**Identification of a crystal with a specified band gap among crystals that contain iodine**

The following question is considered: which of 10 crystals that contain iodine has a band gap of 1.240 eV, within 0.090 eV? The band gap is obtained with rev-vdW-DF2 in CP2K, one candidate after another. Values of the volume per atom are available from earlier calculations for all candidates and are summarised in the following table.

```
candidate    structure  volume per atom (Å³)
Bi2Se2IBr       Pmn2_1                  32.5
Hg2ICl            I4mm                  32.6
Au2ICl            P4mm                  26.1
Hg2IF             I4mm                  30.3
Sb4PI             P4mm                  31.4
PbI2              P3m1                  44.2
Na2PdI2Br4      I4/mmm                  32.0
Hg2IBr            I4mm                  33.8
Rb2Sr2I3Cl3       Pmmm                  43.8
Ag2PbAsI          P3m1                  28.7
```

Among crystals that contain iodine, earlier results indicate that the band gap is mostly larger where the volume per atom is larger. The candidates are selected with this in mind. For the first candidate, Sb4PI, the calculation gives 0.000 eV. Since the value falls short of the target, a candidate with a larger volume per atom is chosen, namely Hg2IBr (33.8 Å³). The calculation yields 1.233 eV. The target of 1.240 eV is met within the tolerance, and the search among the crystals ends here.